Among 12 crystals of space group Cmmm, a crystal with a density of 7.114 g/cm³, within 0.200 g/cm³, is sought. The candidates are calculated individually with LAK in VASP 6.6.1. Known values of mean atomic mass for the candidates are listed in the following table.

| candidate | mean atomic mass (u) |
|---|---|
| TaW | 182 |
| Co2IrSn3 | 111 |
| ZrNb3C4 | 52 |
| YNbO4 | 41 |
| TiSi | 38 |
| ZrSi | 60 |
| SnSiO4 | 35 |
| HfSi | 103 |
| HfTiSi2 | 71 |
| ScAsO4 | 31 |
| NbAl3 | 43 |
| HfSnSe4 | 102 |

For crystals of space group Cmmm, previous results indicate that the density is mostly higher where the mean atomic mass is higher. The choice of candidates is guided accordingly.

The first result, for SnSiO4, is 5.837 g/cm³. Since the value falls short of the target, the next candidate has a higher mean atomic mass. This is ZrNb3C4 (52 u), which yields 7.199 g/cm³. With this result inside the tolerance, the crystal is identified and the search stops.